Calculations with GPAW 26.7.0 at the MS2 level were carried out candidate by candidate to find which of 9 crystals of space group I-4 has a band gap of 4.6 eV within 0.2 eV. Structural relaxation preceded these calculations and was done with PBEsol.

The table below gives the known mean atomic mass for all candidates.

| candidate | mean atomic mass (u) |
|---|---|
| TiSiO4 | 23 |
| Cu2ZnSnS4 | 55 |
| Ga2HgSe4 | 94 |
| SiGeO4 | 27 |
| Zr2SiGeO8 | 34 |
| AlGaCu2S4 | 44 |
| Cu2ZnSnSe4 | 78 |
| SnSiO4 | 35 |
| Al4GaP5 | 33 |

For crystals of space group I-4, earlier results indicate that the band gap is mostly smaller where the mean atomic mass is higher. We use this to guide the choice.

The first candidate is Al4GaP5, with a calculated band gap of 2.0 eV. As the result is too low, TiSiO4 was taken next because of its lower mean atomic mass, 23 u, and it gives 4.6 eV. The search therefore ends with this crystal, which is the one that was sought.